Which of the crystals that contain bismuth has the wanted maximum zone-centre phonon frequency without LO shift

The target is a maximum zone-centre phonon frequency without LO shift of 312.45 cm⁻¹, with a tolerance of 10.00 cm⁻¹. The candidates are 15 crystals that contain bismuth. The maximum zone-centre phonon frequency without LO shift comes from LDA calculations in VASP, one crystal at a time.

Earlier calculations provide these values of the volume per atom:

```
candidate,structure,volume per atom (Å³)
BaPb2Bi2,P-3m1,36.54
NaLi2Bi,Heusler,19.65
Al2BiAs,P3m1,26.62
Li2CuBi,Heusler,15.67
Cs2RbBiF6,Fm-3m,21.85
Ba2AgAuBi2,P-6m2,30.67
Li2BiCl5,I4/m,22.66
Ba2TaBiO6,I4/m,15.29
AgBiO2,P4mm,14.37
BaCa2Bi2,P-3m1,38.09
Al2BiSb,R3m,29.99
Cs2InBiF6,Fm-3m,21.03
LiPbBi,half-Heusler,31.36
AlInBiP,Pm,27.60
NaBiF4,R-3m,14.06
```

The choice is guided by earlier results for crystals that contain bismuth. In these, a larger volume per atom mostly comes with a lower maximum zone-centre phonon frequency without LO shift. Starting with Cs2RbBiF6 gives 491.36 cm⁻¹. This is too high. A crystal with a larger volume per atom is next: Al2BiSb, with 29.99 Å³. It gives 317.20 cm⁻¹. Al2BiSb meets the target with 317.20 cm⁻¹.